Search across crystals of three elements for a given maximum zone-centre phonon frequency without LO shift

Among 11 crystals of three elements, we look for one whose maximum zone-centre phonon frequency without LO shift lies within 20.0 cm⁻¹ of 440.8 cm⁻¹. The calculations use the unnamed code at the r2SCAN level, one candidate at a time. The mean nearest-neighbour distance of each candidate is known from earlier calculations and is listed below.

```
candidate,structure,mean nearest-neighbour distance (Å)
AlInO3,R32,1.97
NaMgAs,P4/nmm,2.77
TiNb2N3,P-6m2,2.19
SiSn3O8,C2/m,1.90
NaGaS2,I-42d,2.40
ErRh3C,Pm-3m,2.24
Al12CuRu,Amm2,2.55
Al7As6P,R3m,2.44
Tl4Bi3Sb,I4/mmm,3.39
Hg3Se2S,P3m1,2.63
CrPb2O5,C2/m,1.89
```

Earlier results for crystals of three elements show that those with a larger mean nearest-neighbour distance mostly have a lower maximum zone-centre phonon frequency without LO shift, and this guides the choice of the next candidate.

1. First, TiNb2N3 is calculated, giving 623.7 cm⁻¹.
2. As the value exceeds the target, a crystal with a larger mean nearest-neighbour distance is chosen next. This is Al12CuRu, at 2.55 Å, and the result is 437.5 cm⁻¹.

With this result inside the tolerance, the crystal sought has been found.